Screening films with (100) faces that contain germanium for a given work function

Which of 15 films with (100) faces that contain germanium has a work function of 3.1 eV, within 0.1 eV? The work function is calculated with PBE in the unnamed plane-wave code, one candidate at a time.

From earlier calculations, the mean nearest-neighbour distance of every candidate is already known.

```
candidate         crystal structure                     film  mean nearest-neighbour distance (Å)
LaSiGe(100)                   I-4m2                    8.6 Å                               2.6681
Ni3IrSi2Ge2(100)               I4mm                   11.6 Å                               2.3882
NbMo3Si2Ge2(100)                  –  10 Å, Nb at the surface                               2.5330
WMoSi2Ge2(100)                 Cmmm                    9.3 Å                               2.5648
NbMnGe2Pb2(100)                   –   8 Å, Pb at the surface                               2.7458
Ti2Pt6Si3Ge(100)                  –   8 Å, Ti at the surface                               2.4788
NbMnSi2Ge2(100)                   –   8 Å, Si at the surface                               2.5532
YNi2Ge2(100)                 I4/mmm                    8.1 Å                               2.4556
Cu2GeSe3(100)                  Imm2                    8.1 Å                               2.3801
Si4Ge4SnC(100)                 Imm2                    5.7 Å                               2.2645
LuNi2Ge2(100)                I4/mmm                    4.0 Å                               2.3918
W3Si4Ge2(100)                  C2/m                    8.0 Å                               2.5929
LaGeSn(100)                   I-4m2                    8.7 Å                               2.8452
Mo2SiGe(100)                   P2_1                    9.9 Å                               2.5178
Si3GeC2(100)                  I-4m2                    8.2 Å                               1.9606
```

Earlier results for films with (100) faces that contain germanium link mean nearest-neighbour distance and work function: where the mean nearest-neighbour distance is larger, the work function is mostly smaller. This rule guides the search. The first calculation, for Si4Ge4SnC(100), gives 4.5 eV. That is too high, so a crystal with a larger mean nearest-neighbour distance comes next: LaGeSn(100), with 2.8452 Å. It gives 3.1 eV. It is therefore the crystal that was sought, and no further candidates need checking.